### Finding the pressure that gives GaAs (Pa-3) a target volume per atom

Task: find the pressure at which the volume per atom of GaAs (Pa-3) reaches 21.24 Å³, within 0.07 Å³. Each run calculates the volume per atom with PET-OMat-S in UPET. Only the settings 0, 1, 2 and 4 GPa are available for runs.

The first run, at 1 GPa, gives 21.57 Å³.

The value is too high, and pressure lowers the volume per atom. The next setting is therefore 2 GPa, with a result of 21.23 Å³.

The result lies within the tolerance of the target, and the search stops after two runs.

An exact value of 21.24 Å³ would lie at about 1.97 GPa, by interpolation.